For ZrTaSi2 (Pmmm), we search for the pressure that brings the lattice parameter c to 4.56 Å, allowing a deviation of 0.01 Å. All runs use PBE in VASP 6.6.1. Only the following settings are available for runs: 0, 4, 8, 12 and 16 GPa.

At 0 GPa, the starting point, the result is 4.76 Å.

Because pressure usually shortens the lattice parameters, a result that is too high points toward 4 GPa. Running at 4 GPa, we obtain 4.69 Å.

A straight line through the last two runs reaches the target at about 11.4 GPa. The nearest available setting is 12 GPa, which gives 4.56 Å.

Since this is within the tolerance, the search is finished after three runs.